**Maximum atomic spin moment across crystals that contain germanium: locating a target value**

To find a crystal with a maximum atomic spin moment of 0.611 μB within 0.100 μB among 14 crystals that contain germanium, candidates are calculated one after another with LDA in CP2K. Before these calculations, the geometries were relaxed with PBEsol. Values of the density of states near the Fermi level, known from earlier calculations, are given for each candidate in the table below.

```
candidate,DOS within 0.2 eV of the Fermi level (states/eV per atom)
CrGe2S3 (Immm),0.3
MgMnGe (P4/nmm),0.5
Co8GeN (P-42m),1.1
Ti3Co3SiGe2 (P-62m),0.9
CrAl2FeGe2 (P-4m2),1.4
MnNi2Ge (Heusler),0.6
CaMn2Ge2 (I4/mmm),0.5
GaFe6Ge2 (P-62m),0.8
MnGe (P2_13),0.5
CrFeSiGe (P2_1),0.8
Fe3Ge (Cu3Au type),0.8
Fe6Ge2B (P-62m),0.5
CrGe (P2_13),0.9
Fe6Ge2C (P-62m),0.7
```

For crystals that contain germanium, earlier results link a higher density of states near the Fermi level with a smaller maximum atomic spin moment in most cases, which indicates where to look next.

The search opens with Fe6Ge2C, at 2.308 μB.

A value that is too high calls for a higher density of states near the Fermi level, so Co8GeN, whose density of states near the Fermi level is 1.1 states/eV per atom, is calculated next, giving 1.437 μB.

Since the result exceeds the target, the next choice is CrAl2FeGe2, whose density of states near the Fermi level of 1.4 states/eV per atom is higher. It yields 0.000 μB.

After three runs, the search stops short of its aim. The accumulated results and the guiding rule place the density of states near the Fermi level of the wanted crystal between 1.1 states/eV per atom and 1.4 states/eV per atom. None of the remaining candidates lies in that interval, and the nearest value obtained was 0.000 μB, for CrAl2FeGe2.